We want the biaxial strain in the (001) plane that brings the volume per atom of Fe2Co2N (P4/mmm) to 10.1 Å³, to within 0.1 Å³. Calculations with PET-OMat-S in UPET 0.3.1 are used to find it. Only the settings -3.6, -2.4, -1.2 and 0 % can be used for runs.

The search begins with a run at 0 %, which gives 10.6 Å³. The next run uses −2.4 %. It was chosen because the value so far is too high and because stretching a crystal usually gives it more volume. The result is 10.3 Å³. From a straight line through the last two points, the target should lie near −4.0 %. The nearest setting we can use is −3.6 %, and it gives 10.1 Å³. This meets the target within the tolerance, and the search is complete after three runs.